# Locating the biaxial strain in the (001) plane at which Mo (bcc) attains a given c-axis Drude plasma energy

The aim was to find the biaxial strain in the (001) plane for which Mo (bcc) has a c-axis Drude plasma energy of 9.10 eV, to a tolerance of 0.02 eV. Calculations were carried out with LDA in Elk 10.4.9. The structures were not relaxed in this step but had already been optimised with PBEsol. Runs are available at -1.6, -0.8, +0.8 and +1.6 % and at no other settings.

The search started at +1.6 %, where the value obtained was 8.74 eV. The result at the limiting setting was too low, which left a single direction open for the search. The value obtained with -0.8 % was 8.99 eV. The last two results, joined by a straight line, point to about -1.86 %. A calculation at the nearest available setting, -1.6 %, gave 9.10 eV. With this value inside the tolerance, the search was concluded.